## Progress report: searching crystals that contain gallium for a given band gap

My aim is a crystal among 10 crystals that contain gallium with a band gap of 0.34 eV, give or take 0.07 eV. I run LAK calculations in VASP for one candidate after another. The starting point was a set of structures relaxed earlier with PBE. For every candidate I already have the mean atomic mass, given in this table.

```
candidate    structure  mean atomic mass (u)
CaGa2Sb2          R-3m                 84.61
AlGa6InN8        P-42m                 42.01
Ga4In2As3P3       P3m1                 68.85
Al3Ga2As5          R3m                 59.50
GaPb3            Fm-3m                172.83
Ga7As3P4           R3m                 59.77
Al2Ga2As3P         R3m                 56.14
GaInP2           P-4m2                 61.62
Ga4BiP3          P-4m2                 72.60
GaTlBi2         P4/mmm                173.02
```

For crystals that contain gallium, the band gap is mostly smaller where the mean atomic mass is higher, according to earlier results. This guided my choice.

Starting with GaTlBi2, I get 0.00 eV for the band gap. The value is below the target. I therefore chose CaGa2Sb2, with its lower mean atomic mass of 84.61 u, and got 0.00 eV. Since the result is too low, I moved to Ga4In2As3P3, whose mean atomic mass is lower at 68.85 u. The result is 0.38 eV. This crystal meets the target of 0.34 eV, and I stopped the search here.